**Which of the crystals that contain silicon has the wanted effective hole mass**

Which of 13 crystals that contain silicon has an effective hole mass of 3.40 mₑ, within 0.10 mₑ? The effective hole mass is calculated for one candidate at a time, with PBE in CP2K. These calculations start from structures relaxed with a different method, PBEsol.

Earlier calculations give the band gap of each candidate. The table lists these values.

| candidate | structure | band gap (eV) |
|---|---|---|
| SnSiO4 | P-3m1 | 1.6 |
| TiSi2O6 | C2 | 4.3 |
| Ti3Si3N8 | R3 | 1.7 |
| Si2Ge3Sn | Imm2 | 0.3 |
| Si4GeSnO12 | C2 | 3.8 |
| HfTiSi2O8 | Imm2 | 1.8 |
| Zr2HfSi2GeN8 | Cm | 0.4 |
| Si8Ge3Sn | P1 | 0.5 |
| Zr2SiN4 | Imma | 0.8 |
| HfSi2GeO8 | I-4m2 | 1.5 |
| Si6GeSnO16 | Immm | 3.5 |
| SiGe2PbO8 | Cmmm | 0.8 |
| Si2Ge3Sn | C222 | 0.3 |

We choose candidates using a trend in earlier results for crystals that contain silicon. In these, the effective hole mass is mostly larger when the band gap is larger.

1. Ti3Si3N8 is the first candidate. It gives 1.60 mₑ.
2. This is too low, so the next candidate has a larger band gap: Si4GeSnO12, with 3.8 eV. It gives 3.37 mₑ.

This crystal meets the target. The search took two runs.